Which of 16 crystals that contain zinc has a minimum direct gap of 0.4 eV, within 0.1 eV? The minimum direct gap is calculated with PBE in CP2K 2026.2, one candidate at a time.

Already available for all candidates is the mean atomic mass:

| candidate | mean atomic mass (u) |
|---|---|
| Zn3Te2Se (P3m1) | 88 |
| Zn2Cd4Te3Se3 (Cm) | 100 |
| ZnAl2Se4 (I-4) | 62 |
| Zn2BrN (P3m1) | 56 |
| Zn3CdS4 (P-43m) | 55 |
| Zn2SiGeN4 (Pc) | 36 |
| Zn3Cd2S5 (R3m) | 58 |
| Zn6Al3GaO12 (Cm) | 33 |
| CdZnS2 (P6_3mc) | 60 |
| ZnTeO4 (F-43m) | 43 |
| MgZnO2 (P4/mmm) | 30 |
| Mg5ZnO6 (Cmmm) | 24 |
| ZnSn2SeS2 (P3m1) | 74 |
| Zn7Se2S5 (R3m) | 55 |
| Zn5CdTe6 (P3m1) | 100 |
| Zn3Hg2SeS4 (Imm2) | 80 |

Earlier results show a pattern for crystals that contain zinc. Those with a higher mean atomic mass mostly have a smaller minimum direct gap, which guides the next pick. For MgZnO2, the first candidate, the result is 2.5 eV. Too high, so next is Zn3Te2Se, with its higher mean atomic mass (88 u). It comes out at 0.6 eV. The result exceeds the target, so the search moves to a higher mean atomic mass: Zn2Cd4Te3Se3 (100 u) yields 0.4 eV. This is the crystal the search was for, and no further candidate is checked.